Here we search for the pressure that gives Ti2MnOs (Heusler) a Fermi velocity of 4.496 ×10⁵ m/s, within 0.020 ×10⁵ m/s, using revPBE in PySCF. Before these calculations, the structures had been relaxed with a different method, PBE. Only the settings 0, 1.5, 3, 4.5 and 6 GPa are available for runs.

We start at 0 GPa and get 3.883 ×10⁵ m/s. The first result, taken at an end of the range, was too low. That leaves settings on one side only, so we go on with 1.5 GPa, which yields 4.397 ×10⁵ m/s. Right direction, but not far enough. The next run, at 3 GPa, gives 4.448 ×10⁵ m/s. A linear estimate from the last two runs points to about 4.4 GPa, so we run at 4.5 GPa, the closest setting, and get 4.496 ×10⁵ m/s. That is close enough to 4.496 ×10⁵ m/s, so we stop.

The runs described above appear below in the same order as they were made.

| pressure (GPa) | mean Fermi velocity (×10⁵ m/s) |
|---|---|
| 0 | 3.883 |
| 1.5 | 4.397 |
| 3 | 4.448 |
| 4.5 | 4.496 |